Among 12 crystals of space group Fmm2, the one with a density of 4.74 g/cm³, within 0.10 g/cm³, was sought. The density was calculated for one candidate at a time at the LDA level with CP2K 2026.2. The following table gives the known mean atomic mass for each candidate.

| candidate | mean atomic mass (u) |
|---|---|
| Si3Ge | 39.2 |
| Zn8SeS7 | 51.7 |
| BN | 12.4 |
| B8AsN7 | 16.2 |
| Ga2Tl2Te3Se | 126.2 |
| Si3Sn | 50.7 |
| Mg2Zn2Te3Se | 80.1 |
| Si2Ge4SnPb | 84.1 |
| Al4P2TeSe | 47.1 |
| MgCu2SiSe2S2 | 50.2 |
| AlB2As3 | 45.6 |
| GaCd2AgSe2S2 | 78.1 |

For crystals of space group Fmm2, earlier results indicate that the density is mostly higher when the mean atomic mass is higher. This relation was applied in selecting the candidates.

The search was started with Si3Ge, giving 3.07 g/cm³.

The result lay below the target. Accordingly, a candidate with a higher mean atomic mass was selected, namely GaCd2AgSe2S2 (78.1 u), which gave 5.42 g/cm³.

A crystal with a lower mean atomic mass was required, since the result was too high. For Zn8SeS7, with 51.7 u, the calculation yielded 4.76 g/cm³.

Since this result lies within the tolerance, the search was concluded with this crystal.